Among 11 films with (100) faces we look for a crystal whose ionisation energy is 5.2 eV to within 0.1 eV. Each candidate is calculated separately with PBEsol, using GPAW.

Earlier calculations have already determined the mean nearest-neighbour distance of each candidate. These values are listed here.

| candidate | crystal structure | film | mean nearest-neighbour distance (Å) |
|---|---|---|---|
| NaZnP(100) | P4/nmm | 12.0 Å | 2.58 |
| MgGeO3(100) | Pnma | 10.3 Å | 1.89 |
| GeO2(100) | P4_12_12 | 9.9 Å | 1.77 |
| PbBrF(100) | P4/nmm | 6.2 Å | 2.62 |
| LaAgSO(100) | P4/nmm | 8.1 Å | 2.38 |
| SrTiO3(100) | I4/mcm | 8.2 Å | 2.00 |
| Te2Se(100) | C2 | 10.8 Å | 2.65 |
| Si3GeC2(100) | Imm2 | 7.8 Å | 1.96 |
| TiO2(100) | rutile | 11.5 Å | 1.88 |
| Cd2TeSe(100) | Pmn2_1 | 8.9 Å | 2.63 |
| ZnP2(100) | Pna2_1 | 18.4 Å | 2.23 |

For films with (100) faces, earlier results suggest that a larger mean nearest-neighbour distance usually comes with a lower ionisation energy, so the choice follows that trend. First, ZnP2(100) is calculated, with an ionisation energy of 5.0 eV. This is too low, so a crystal with a smaller mean nearest-neighbour distance is taken next: Si3GeC2(100), with 1.96 Å. It gives 5.2 eV. The search ends with Si3GeC2(100), which gives 5.2 eV, close enough to 5.2 eV. This took two runs.